**Picking a crystal by maximum zone-centre phonon frequency without LO shift among crystals that contain oxygen**

The goal is to find, among 9 crystals that contain oxygen, a crystal whose maximum zone-centre phonon frequency without LO shift is 1063 cm⁻¹ to within 20 cm⁻¹. The maximum zone-centre phonon frequency without LO shift was computed with r2SCAN in the unnamed code, candidate by candidate. These are the mean nearest-neighbour distance values from earlier calculations, one per candidate:

| candidate | mean nearest-neighbour distance (Å) |
|---|---|
| Al2O3 (Cmc2_1) | 1.723 |
| SrTiO3 (cubic perovskite) | 2.115 |
| CaZnC2O6 (R-3) | 1.475 |
| InGaZnO4 (R3m) | 1.981 |
| Cu2O (antifluorite) | 2.205 |
| LaWO4 (Cmmm) | 2.025 |
| K2TaNbO6 (Fm-3m) | 2.161 |
| La3NbO7 (Cmcm) | 2.160 |
| LuAlO3 (R-3c) | 1.944 |

Earlier results for crystals that contain oxygen show that a larger mean nearest-neighbour distance mostly goes with a lower maximum zone-centre phonon frequency without LO shift, so that's a useful guide for picking the next candidate.

First up: SrTiO3, with a maximum zone-centre phonon frequency without LO shift of 535 cm⁻¹. The value falls short, so the search moves to a smaller mean nearest-neighbour distance. Al2O3, with 1.723 Å, comes out at 1051 cm⁻¹. This crystal fits 1063 cm⁻¹, which means the search is over after two runs.